Here the question is which of 15 crystals that contain selenium has a mean nearest-neighbour distance of 2.398 Å, within 0.040 Å. To answer it, I calculate the mean nearest-neighbour distance with MACE-MPA-0+D3(BJ) in MACE, one crystal at a time. As a guide, here is the known mean atomic mass of each candidate.

| candidate | structure | mean atomic mass (u) |
|---|---|---|
| Cd8Te6SeS | Pmm2 | 111.0 |
| Mo2SeS3 | Pmc2_1 | 61.2 |
| Mo3Te2Se3S | Cm | 90.2 |
| Mg5Te3Se2 | Cm | 66.2 |
| Cd2Hg6Te6SeS | Pm | 144.1 |
| Ga2Se3S2 | Cm | 62.9 |
| Sb2TeSe2 | R-3m | 105.8 |
| W4Se7S | P3m1 | 110.0 |
| SrMnSeO6 | P312 | 35.3 |
| Na2Sb2Te3Se | Pm | 93.9 |
| Mg4Se3S | Pm-3m | 45.8 |
| CaY2Se4 | spinel | 76.3 |
| ZnHgSe2 | R3m | 106.0 |
| La2SeO6 | C2/c | 50.3 |
| InSbTe2Se | R3m | 114.2 |

Earlier results on crystals that contain selenium link a higher mean atomic mass to a larger mean nearest-neighbour distance in most cases, and I rely on that when picking candidates.

For Na2Sb2Te3Se, the first crystal I calculate, the result is 2.993 Å. Too high, so the next candidate should have a lower mean atomic mass. I pick SrMnSeO6, with 35.3 u, which gives 1.914 Å. If I draw a straight line through the last two results, the target falls at a mean atomic mass of about 61.6 u. The closest remaining candidate is Mo2SeS3, at 61.2 u, and it yields 2.427 Å. That matches the target of 2.398 Å, and I stop after three runs.